The task is to find the share of Ga replaced by Al that brings the volume per atom of GaP (zinc blende) to 20.257 Å³, within 0.020 Å³. Each run is a PET-MAD-S 1.6+D3(BJ) calculation in UPET 0.3.1. Runs are available only at 0, 25, 50, 75 and 100 %.

The first run, at 50 %, gives 20.104 Å³. Too low so far. We cannot yet tell which way to move. The second run, at 100 %, yields 20.244 Å³. This falls within the tolerance. No further runs are needed.